For MgB2 (P6/mmm), we search for the strain along [1-100] under uniaxial stress that brings the maximum zone-centre phonon frequency without LO shift to 682.36 cm⁻¹. A result within 0.60 cm⁻¹ counts as a match. The method is PBE, and the program is VASP 6.6.1. The runs are limited to 0, +1.5, +3 and +4.5 %.

The first run is at +1.5 %. It gives 686.04 cm⁻¹.

The result is too high. One run is not enough to show the direction. So we also run at +3 %, which gives 682.56 cm⁻¹.

This is within the tolerance, and the search is finished.